This search asks which pressure gives BaGeO3 (cubic perovskite) a mean nearest-neighbour distance of 2.1448 Å, within 0.0020 Å. The calculations are done with MACE-MPA-0 in MACE. Runs can be done at 0, 2, 4 and 8 GPa, but not at any setting in between or beyond.

The search begins at 0 GPa, with a result of 2.1538 Å.

Physics helps here: pressure usually brings the atoms closer together. As the current value is too high, we move to 4 GPa. The result is 2.1358 Å.

A straight line through the last two runs reaches the target at about 2.0 GPa. The nearest available setting is 2 GPa, which gives 2.1444 Å.

That falls close enough to 2.1448 Å, and the search is done.